We look among 15 crystals of four elements for one with a mean nearest-neighbour distance of 2.61 Å, within 0.03 Å. The candidates are calculated one after the other with r2SCAN, using VASP.

The candidates, with their known mean atomic mass, are listed in the following table.

```
candidate	structure	mean atomic mass (u)
Al2In4As5P	P3m1	76.6
AlCdAgTe3	Cm	105.0
TiGeN2O	Cc	32.9
Ba4TiSn3S12	I4mm	66.9
InCd2AgSe4	I-42m	95.4
AlAgTeS	Cc	73.6
Zn2CdHg3Se6	P3m1	109.9
Li2ZrTeO6	R3	32.9
Al3Ga2In2As7	I-4m2	69.6
ZnCu2GeSe4	Ama2	72.6
TiNb3Al2Cu6	P-3m1	63.5
AlInAsN	R3m	57.7
Sr3ZrSn2O9	P4/mmm	49.0
SrCaNb2O6	P4/mmm	41.0
In4TeSe2S	Cm	97.1
```

Since earlier results for crystals of four elements show the mean nearest-neighbour distance mostly to be larger when the mean atomic mass is higher, the candidates are chosen with this in mind. We start with SrCaNb2O6. Its mean nearest-neighbour distance is 2.17 Å. As the result lies below the target, the next choice is AlAgTeS, with a higher mean atomic mass of 73.6 u. It gives 2.43 Å. From the last two results, a straight line suggests a mean atomic mass of about 96.2 u. The remaining candidate closest to this is InCd2AgSe4 (95.4 u), giving 2.63 Å. The result fits the target, so this is the crystal in question. In all, three runs were made.